## Which biaxial strain in the (001) plane brings FeNi6Pt (Fm-3m) to the target strain normal to the plane?

At which biaxial strain in the (001) plane does the strain normal to the plane of FeNi6Pt (Fm-3m) come to −0.978 %, within 0.200 %? We answer this with PBEsol calculations in VASP. We can only run the calculation at -1.5, -0.75, +0.75 and +1.5 %.

The first run, at −1.5 %, gives 1.723 %. So far the result is too high. We know that a crystal that is stretched in a plane usually gets thinner across it, and that points the search toward −0.75 %. The run with −0.75 % gave 0.869 %.

From a straight line through the two latest points, the target should lie near +0.87 %. At +0.75 %, the nearest available setting, we get −0.892 %. With that, the result is within the tolerance and the search is done.